Problem: which of the 9 crystals of three elements has an elastic constant C44 of 10 GPa, to within 2 GPa? The elastic constant C44 is calculated with PBEsol+D3 in SIESTA, one candidate at a time. We begin with the volume per atom of each candidate, known from earlier calculations.

```
candidate         structure  volume per atom (Å³)
Ca2AsBr                R-3m                 26.47
CuSbN2                I-42d                 13.25
MgGeN2                 P3m1                 12.07
In2TeSe              P6_3mc                 31.72
LiZnN          half-Heusler                  9.37
KPbF3      cubic perovskite                 21.20
Mg3H4O5               P-3m1                  7.92
ZnSiN2                  R3m                 10.33
ZnCdSe2                P3m1                 25.09
```

We are guided by earlier results for crystals of three elements: where the volume per atom is larger, the elastic constant C44 is mostly lower.

Starting with CuSbN2, the calculated elastic constant C44 is 49 GPa. Since the value exceeds the target, we choose a larger volume per atom: Ca2AsBr (26.47 Å³), which gives 28 GPa. Above target, so the next candidate has a larger volume per atom. This is In2TeSe, at 31.72 Å³, giving 11 GPa. The result agrees with the target of 10 GPa within the tolerance, so this is the crystal sought.